Among 12 crystals of space group P-6 that contain silicon, the aim was to find one with a density of 8.07 g/cm³ within 0.30 g/cm³. The density was calculated for one candidate at a time with PET-MAD-S 1.6 in UPET. The table below lists the mean atomic mass, known in advance for each candidate.

| candidate | mean atomic mass (u) |
|---|---|
| Si3Sn3N8 | 39.46 |
| Pd6SiGe2 | 90.21 |
| Pd6Si2Ge | 85.26 |
| Hf3Rh3Si2Ge | 108.11 |
| Zr3V2Ru3Si | 78.54 |
| Y3Ag3Si2Pb | 94.86 |
| Si3Ge3N8 | 29.59 |
| Zr3Si3N8 | 33.57 |
| Hf3Rh3SiGe2 | 113.06 |
| Hf3Si3N8 | 52.27 |
| Ti3Co3SiGe2 | 54.86 |
| Pt6Si2Ge | 144.36 |

For crystals of space group P-6 that contain silicon, previous results indicated that a higher mean atomic mass was mostly accompanied by a higher density. This trend was used to choose the next candidate. The search began with Si3Ge3N8, which gave 4.35 g/cm³. The value was below the target. A crystal with a higher mean atomic mass, Zr3V2Ru3Si at 78.54 u, was calculated next and yielded 7.90 g/cm³. With this result, the crystal that was looked for had been found.